**Progress report: searching crystals that contain iodine for a given density of states near the Fermi level**

I have 12 crystals that contain iodine to choose from, and I want one with a density of states near the Fermi level of 0.35 states/eV per atom within 0.02 states/eV per atom. I compute the density of states near the Fermi level for one candidate at a time, with r2SCAN in GPAW 26.7.0. I did not relax the structures in this step. They come from an earlier relaxation with PBE+D3(BJ). The candidates are listed below with their known values of mean atomic mass.

| candidate | mean atomic mass (u) |
|---|---|
| TaAsI (P3m1) | 127.59 |
| Hg2PI (P3m1) | 139.76 |
| TaBi2SbI2 (P-6m2) | 162.41 |
| Y2C2IBr (Cm) | 68.11 |
| WPI (P-6m2) | 113.90 |
| HfSnP2I2 (Pm) | 102.16 |
| TaSbI (P3m1) | 143.20 |
| TaBiI (P3m1) | 172.28 |
| TaSbP2I2 (P-6m2) | 103.08 |
| RhAsI (P3m1) | 101.58 |
| TaAsI (P-6m2) | 127.59 |
| VSbP2I2 (P-6m2) | 81.41 |

Among crystals that contain iodine, earlier results show that a higher mean atomic mass mostly goes with a higher density of states near the Fermi level. I let this guide which candidate to try. The first candidate is HfSnP2I2, with a density of states near the Fermi level of 0.25 states/eV per atom. The value is below the target. I therefore chose WPI, with its higher mean atomic mass of 113.90 u, and got 0.53 states/eV per atom. A straight line through the last two results puts the target at a mean atomic mass of about 106.35 u. Of the remaining candidates, TaSbP2I2 comes nearest (103.08 u), and it gives 0.43 states/eV per atom. After three runs, I have not found the crystal I was looking for. From the results so far and the rule behind the search, it should have a mean atomic mass between 102.16 u and 103.08 u, but none of the candidates I have not yet tried falls in that range. The closest result was that of TaSbP2I2, at 0.43 states/eV per atom.